Search over pressure for a target lattice parameter a in ZrO2 (fluorite)

Goal: find the pressure at which the lattice parameter a of ZrO2 (fluorite) reaches 5.048 Å, within 0.003 Å. We run PBEsol calculations in Quantum ESPRESSO. The only settings we can calculate are 0, 3, 6 and 9 GPa.

First run at 0 GPa: 5.065 Å. The value so far is too high. Since pressure usually shortens the lattice parameters, the next run moves to 6 GPa, which gives 5.027 Å.

From the last two runs a straight line gives roughly 2.7 GPa. We take 3 GPa as the nearest setting. Result: 5.046 Å. The result falls within the tolerance, and the search ends.